The aim is to find, among 11 crystals of space group P4/mmm, one with a maximum zone-centre phonon frequency without LO shift of 175.85 cm⁻¹, within 20.00 cm⁻¹. Candidates are calculated one after the other with PET-MAD-S 1.6 in UPET. Each candidate has a volume per atom from earlier calculations. These are listed below.

| candidate | volume per atom (Å³) |
|---|---|
| Na2CaZnF6 | 14.8 |
| K2CaZnF6 | 15.3 |
| Cs2GeSnBr6 | 36.9 |
| La2ScAlO6 | 12.0 |
| ZrTaCN | 11.7 |
| MgZn3Bi2S | 25.5 |
| TaVRu2 | 14.6 |
| NaAgF2 | 14.0 |
| Rb5ICl4 | 37.9 |
| Rb2CaZnF6 | 15.8 |
| CsNaF2 | 22.1 |

For crystals of space group P4/mmm, earlier results link a larger volume per atom to a lower maximum zone-centre phonon frequency without LO shift in most cases. Candidates are chosen with this in mind. First, MgZn3Bi2S is calculated. Result: 287.00 cm⁻¹. Since the value is above the target, the search moves to a larger volume per atom. Cs2GeSnBr6, at 36.9 Å³, yields 156.62 cm⁻¹. Cs2GeSnBr6 meets the target of 175.85 cm⁻¹ with 156.62 cm⁻¹, after two runs.